**Reaching a target volume per atom for AlGaInN3 (Cc) by varying the biaxial strain in the (100) plane**

To find the biaxial strain in the (100) plane for which the volume per atom of AlGaInN3 (Cc) equals 12.264 Å³ within 0.030 Å³, we run a series of PET-OMAD-S calculations in UPET 0.3.1. Runs are only possible at the following settings: -1.2, 0, +1.2 and +2.4 %.

A first calculation at +1.2 % yields 12.442 Å³.

It is well established that stretching a crystal usually gives it more volume. With the current value too high, the sensible next choice is 0 %, and it yields 12.252 Å³.

That is within the tolerance, so the search stops here.